At which biaxial strain in the (0001) plane does the mean nearest-neighbour distance of Zn2Cd2SeS3 (P3m1) come to 2.4624 Å, within 0.0030 Å? This is determined by calculations with Stillinger-Weber in LAMMPS 22 Jul 2025. The search is confined to -3, -1.5, 0, +1.5 and +3 %, since runs are possible at these settings only.

At 0 %, the first calculation yields 2.4364 Å. Status: the value is too low. It is known that stretching a crystal usually moves its atoms apart. Setting +3 % lies on the side this indicates, and its result is 2.4640 Å.

The search ends at +3 %, where the value is 2.4640 Å. Two runs were needed. An interpolation between the runs places exactly 2.4624 Å at about +2.83 %.